Using PBEsol in VASP, the mean nearest-neighbour distance of SrZrO3 (Cmcm) is calculated at several values of the biaxial strain in the (001) plane until it comes to 2.1789 Å, within 0.0010 Å. The available settings are -2.25, -1.5, -0.75 and 0 %. Runs at other values are not possible.

A first calculation at 0 % gives 2.1865 Å.

So far the result is too high. From physics we know that stretching a crystal usually moves its atoms apart. Following that, the next run is at -0.75 %, which gives 2.1782 Å. That is close enough to the target 2.1789 Å, and the search ends after two runs.